For MgTiO3 (I4/mcm), which pressure gives a lattice parameter a of 5.2946 Å, within 0.0030 Å? We answer this with calculations in LAMMPS, using rigid-ion Morse. The choice of settings is limited to 0, 2, 4 and 6 GPa, and no further values can be calculated.

At 0 GPa, the starting point, the result is 5.3617 Å. So far the result is too high. Given that pressure usually shortens the lattice parameters, the setting on the side indicated is 4 GPa, and it yields 5.3155 Å. Drawing a straight line through the last two results, we expect the target at about 5.8 GPa. The nearest setting we can use is 6 GPa. It gives 5.2936 Å. Since this is close enough to 5.2946 Å, the search ends at this point.